# Screening of crystals that contain indium for Fermi velocity

Which of 15 crystals that contain indium has a Fermi velocity of 14.03 ×10⁵ m/s, to within 0.40 ×10⁵ m/s? To answer this, the Fermi velocity is calculated for individual candidates in turn, using SCAN in VASP 6.6.1.

The following table summarises the mean nearest-neighbour distance of the candidates, taken from earlier calculations.

```
candidate     structure  mean nearest-neighbour distance (Å)
InNiAuSn           P3m1                               2.6048
InSb             P4/mmm                               3.0279
InPt3        Cu3Au type                               2.8091
GaInSe2          P4/mmm                               2.8351
Li2InAg           F-43m                               2.8093
ZrInNi2         Heusler                               2.7019
In2Pt      antifluorite                               2.7465
InGe          CsCl type                               3.0538
InAgSn     half-Heusler                               2.9245
InAuP2            P-4m2                               2.4329
InBi          rock salt                               3.1221
InAgPCl           P-6m2                               2.6550
InBi          CsCl type                               3.3422
Al2In         CdI2 type                               2.8964
InSn          CsCl type                               3.2603
```

The selection relies on a trend seen in earlier results for crystals that contain indium: those with a larger mean nearest-neighbour distance mostly have a higher Fermi velocity. For Li2InAg, the first candidate, the calculated Fermi velocity is 11.03 ×10⁵ m/s. With the result too low, a candidate with a larger mean nearest-neighbour distance is selected, namely InGe at 3.0538 Å. It yields 12.89 ×10⁵ m/s. Using a linear estimate from the last two results, the target corresponds to a mean nearest-neighbour distance of about 3.2037 Å. InSn is closest with 3.2603 Å, and its calculation yields 13.82 ×10⁵ m/s. This satisfies the target: InSn gives 13.82 ×10⁵ m/s. The search ends here.